# Tuning the mean nearest-neighbour distance of MgSe (rock salt) by strain along [001] under uniaxial stress

The goal is a mean nearest-neighbour distance of 2.7153 Å for MgSe (rock salt), within 0.0010 Å. We vary the strain along [001] under uniaxial stress and calculate with r2SCAN in the unnamed plane-wave code. Calculations are available only at 0, +1.2, +2.4 and +3.6 %.

The search begins at 0 %, with a result of 2.7361 Å. The search began at an end of the available settings. That result exceeds the target. The next candidate is +2.4 %, on the only side left. It yields 2.7218 Å. Drawing a straight line through the last two results points to about +3.5 %. At the nearest setting, +3.6 %, the result is 2.7154 Å. It matches the target of 2.7153 Å within the tolerance. No further runs are needed.